Control of volume per atom in Y6ScGaN8 (C2/m) by strain along [001] under uniaxial stress

We seek the strain along [001] under uniaxial stress for which the calculated volume per atom of Y6ScGaN8 (C2/m) equals 13.81 Å³ within 0.01 Å³. All runs use PBE in VASP 6.6.1. For this question, the available settings are -1, -0.5, 0, +0.5 and +1 % only.

We begin at 0 %, which yields 13.77 Å³.

The value so far is too low. Since stretching a crystal usually gives it more volume, the next setting is +1 %, which gives 13.85 Å³.

A straight line through the last two points puts the target near +0.50 %. We run at +0.5 %, the nearest available setting, and obtain 13.81 Å³.

This meets the target of 13.81 Å³ within the tolerance. The search is complete.

All runs described above are collected in the following table in the order of execution.

```
strain (%)  volume per atom (Å³)
0                          13.77
1                          13.85
0.5                        13.81
```